# Finding the share of V replaced by Nb that gives HfV3O8 (Pmmm) a chosen lattice parameter c

The share of V replaced by Nb is adjusted until the lattice parameter c of HfV3O8 (Pmmm) lies within 0.02 Å of 6.54 Å. Each run uses PET-OMat-S as implemented in UPET 0.3.1. The calculations are available only at the following settings: 0, 33.3, 66.7 and 100 %.

Starting at 66.7 %, the calculation returns 6.88 Å. Since the value is too high and one run gives no direction, the next run is at 0 %. It yields 6.55 Å. With this result, the target of 6.54 Å is met within the tolerance. The search is complete.